## On the biaxial strain in the (0001) plane at which ZnCuS2 (P3m1) attains a set mean nearest-neighbour distance

For ZnCuS2 (P3m1), the biaxial strain in the (0001) plane is varied until the mean nearest-neighbour distance equals 2.2706 Å within 0.0010 Å. All runs use PBEsol in VASP. Only the settings 0, +1, +2 and +3 % can be used for runs.

The first run is made at 0 %. Result: 2.2609 Å. The value so far is too low. Since stretching a crystal usually moves its atoms apart, +2 % was run next. It gave 2.2801 Å. A straight line through the two latest results meets the target at about +1.0 %. The setting +1 % is taken as nearest and gives 2.2702 Å. This is close enough to the target. The search was completed in three runs.